The goal is a crystal with a change in volume per atom of 1.0 %, within 0.1 %, from a pool of 10 tellurium-doped crystals that contain antimony. Calculations with PBE, run in GPAW 26.7.0, check the candidates one by one. Each candidate's distance to the site's neighbours has been calculated before. The values are as follows.

| candidate | crystal structure | defect | mean distance to neighbours (Å) |
|---|---|---|---|
| In3SbAs2 | Pm | Te-doped, cell of 24 atoms | 2.9413 |
| Al2Ga2InSb5 | R3m | Te-doped, cell of 30 atoms | 2.8723 |
| Ga3Sb2As | P3m1 | Te-doped, cell of 24 atoms | 2.8030 |
| Ga2BiSb | I-42d | Te-doped, cell of 32 atoms | 2.8252 |
| In4SbAs3 | P-43m | Te-doped, cell of 32 atoms | 2.9167 |
| Al5Sb2As3 | C2 | Te-doped, cell of 30 atoms | 2.7596 |
| Al2SbP | P-4m2 | Te-doped, cell of 32 atoms | 2.7368 |
| Al2GaSb2As | P3m1 | Te-doped, cell of 24 atoms | 2.7626 |
| Al4SbAsP2 | R3m | Te-doped, cell of 32 atoms | 2.7051 |
| AlGa3InSb5 | R3m | Te-doped, cell of 30 atoms | 2.8818 |

The search is guided by earlier results for tellurium-doped crystals that contain antimony, in which a larger distance to the site's neighbours usually came with a larger change in volume per atom.

Calculated first, Te-doped Ga2BiSb yields a change in volume per atom of 0.5 %. The result is too low. Aiming higher, we pick a candidate with a larger distance to the site's neighbours, namely Te-doped Al2Ga2InSb5 with 2.8723 Å, and obtain 1.0 %. The value lies within the tolerance, which makes this crystal the answer to the search.